## Selecting among crystals that contain carbon by transverse speed of sound

We look for a crystal with a transverse speed of sound of 5.8 km/s, within 0.1 km/s, among 15 crystals that contain carbon. Candidates are calculated one at a time with PET-OMat-S, using UPET 0.3.1. Below is a table of the candidates and their known mean atomic mass.

<table>
<tr><th>candidate</th><th>structure</th><th>mean atomic mass (u)</th></tr>
<tr><td>HfNbW2C3</td><td>R3m</td><td>96.44</td></tr>
<tr><td>Ta2CrCN2</td><td>P-6m2</td><td>75.65</td></tr>
<tr><td>Nb3CrC2N2</td><td>Cm</td><td>47.84</td></tr>
<tr><td>Ta3Nb3C2N4</td><td>Pmm2</td><td>75.13</td></tr>
<tr><td>Fe3GeC2</td><td>P6_3/mmc</td><td>44.03</td></tr>
<tr><td>ZrTiC2</td><td>P4/nmm</td><td>40.78</td></tr>
<tr><td>La4C2N5</td><td>C2/m</td><td>59.06</td></tr>
<tr><td>Si4Ge3SnPbC3</td><td>Cm</td><td>57.68</td></tr>
<tr><td>Si2Ge5C</td><td>P-42m</td><td>53.92</td></tr>
<tr><td>Ti3SiC4</td><td>P-43m</td><td>27.47</td></tr>
<tr><td>V2AlC</td><td>R3m</td><td>35.22</td></tr>
<tr><td>Zr2NbCN2</td><td>P3m1</td><td>52.56</td></tr>
<tr><td>Ti2AlMoC2</td><td>P6_3mc</td><td>40.45</td></tr>
<tr><td>Nb2V3WC3</td><td>R3</td><td>62.06</td></tr>
<tr><td>TiAlCN</td><td>P4/mmm</td><td>25.22</td></tr>
</table>

The selection is guided by a trend seen in earlier results for crystals that contain carbon: a higher mean atomic mass mostly comes with a lower transverse speed of sound.

Starting with Nb2V3WC3, the calculated transverse speed of sound is 3.4 km/s. Since the value is too low, the next choice is TiAlCN, with a lower mean atomic mass of 25.22 u. The result is 5.8 km/s. This crystal meets the requirement, and the search ends here.